Choosing the pressure to tune the volume per atom of MgPbS2 (R3m)

At which pressure does the volume per atom of MgPbS2 (R3m) reach 28.2 Å³, within 0.2 Å³? Calculations with rev-vdW-DF2 in VASP answer this. The calculations are limited to 0, 1.5, 3 and 6 GPa.

The run at 1.5 GPa comes first and gives 27.2 Å³. So far the result is too low, and pressure lowers the volume per atom. The search therefore moves to 0 GPa, with 28.1 Å³. This lies close enough to the target of 28.2 Å³, and the search is complete after two runs.